For AlP (zinc blende), which biaxial strain in the (110) plane gives a minimum direct gap of 3.06 eV, within 0.01 eV? I find out by running PBEsol calculations in VASP 6.6.1. You can choose among -1, -0.5, 0, +0.5 and +1 %, since these are the settings at which runs can be done.

I begin with 0 %, which yields 3.15 eV. I am above the target and do not yet know in which direction to go. At -0.5 % I get 3.17 eV. I went in the wrong direction. The next run is at +0.5 %, on the other side, and it yields 3.05 eV. The result lies within the tolerance, so I am done after three runs. If I interpolate between the runs, I expect exactly 3.06 eV at about +0.450 %.